At which thickness of a film with (010) faces does the electron affinity of ZnCdHgTe3 (Imm2) reach 4.057 eV, within 0.020 eV? We answer this with PBE calculations in the unnamed code. The calculations can be set up for the following settings and no others: 4.6, 6.9, 9.2 and 11.4 Å.

The search begins at 11.4 Å, with a result of 4.169 eV.

The first result, taken at an end of the range, was too high. This leaves only one direction open. Running with 9.2 Å gives 4.051 eV.

The result lies within the tolerance, and the target of 4.057 eV is met after two runs.